Finding the biaxial strain in the (0001) plane that gives SnPbTeS (R3m) its target density

At which biaxial strain in the (0001) plane does the density of SnPbTeS (R3m) hit 7.458 g/cm³, within 0.006 g/cm³? We find out by running LDA calculations in CP2K 2026.2. Keep in mind that the calculations can only be done at -1.5, -1, -0.5 and 0 %.

The first run, at 0 %, gives 7.380 g/cm³.

So far the result is too low. We know that stretching a crystal usually lowers its density, so that points to −1 % as the next setting. It gives 7.455 g/cm³.

Good enough: it is inside the tolerance band around 7.458 g/cm³, so no further runs are needed.